The question is at which share of S replaced by Se the lattice parameter a of Na3SbS4 (I-43m) reaches 7.550 Å, within 0.009 Å. I answer it with PBE calculations in the unnamed code. I can run the calculation at 0, 25, 75 and 100 % and at no other setting.

Starting point: 25 %, with a result of 7.355 Å. Too low. A single run gives no direction, so I added a run at 0 % and got 7.254 Å. A linear estimate from the last two points puts the target near 73 %. I ran the closest setting, 75 %, and got 7.520 Å. Since the change went the right way but fell short, the next setting is 100 %, further along. Result: 7.567 Å. I have to report that none of the settings fits. 75 % and 100 % are neighbours and bracket 7.550 Å, but both are outside tolerance. Of the two, 100 % is closer at 7.567 Å. A linear estimate between them gives about 91 %.